**Dependence of the mean nearest-neighbour distance of MoO3 (Cmcm) on biaxial strain in the (010) plane**

Calculations with rev-vdW-DF2, performed in VASP 6.6.1, were used to establish at which biaxial strain in the (010) plane the mean nearest-neighbour distance of MoO3 (Cmcm) came to 1.7918 Å within a tolerance of 0.0007 Å. No settings other than -2.4, -1.6, -0.8 and 0 % could be used for the runs.

A first calculation was carried out at 0 % and gave 1.8019 Å. The current value was too high, and because stretching a crystal usually moves its atoms apart, the search turned to the side this implied. At -0.8 % the result was 1.7967 Å. A linear estimate put the target at approximately -1.55 %. The closest setting that could be used was -1.6 %, where the result was 1.7918 Å. This value satisfied the tolerance set for the target, and the search finished after three runs in total.